This search asks at which strain along [100] under uniaxial stress the density of CoIrRuW (Pmmm) reaches 16.792 g/cm³, within 0.008 g/cm³. PBEsol calculations in VASP 6.6.1 answer it. A run is possible at -1.5, -0.75, 0, +0.75 and +1.5 %, and at no setting in between or beyond.

We start at 0 % and obtain 16.830 g/cm³. The value so far is too high. Since stretching a crystal usually lowers its density, the search moves to +0.75 %, which gives 16.788 g/cm³. The target, 16.792 g/cm³, is reached within the tolerance, and the search stops.